# Crystals of space group P4/mmm: looking for a chosen density

Here the task is to find, among 8 crystals of space group P4/mmm, a crystal whose density is 6.0 g/cm³, with a tolerance of 0.2 g/cm³. Each candidate is calculated separately with HSE06, running the unnamed code.

The following table gives the mean atomic mass of the candidates, which is known beforehand.

| candidate | mean atomic mass (u) |
|---|---|
| FePt3 | 160.27 |
| SrSc2ZrO6 | 36.48 |
| SrSc2HfO6 | 45.20 |
| SrSc2TiO6 | 32.14 |
| Pb2SeS | 131.36 |
| GdBi2ClO4 | 84.33 |
| Ba3ZnP2O | 79.33 |
| BaTi2PbS6 | 63.26 |

For crystals of space group P4/mmm, I know from earlier results that the density mostly rises with the mean atomic mass. Where I need a higher density, I pick a candidate whose mean atomic mass is higher. The first candidate is SrSc2TiO6. It gives 4.3 g/cm³. The result is too low. The next candidate should have a higher mean atomic mass, so I take SrSc2HfO6, with 45.20 u, and obtain 6.0 g/cm³. That is within the tolerance, so this is the crystal I was looking for.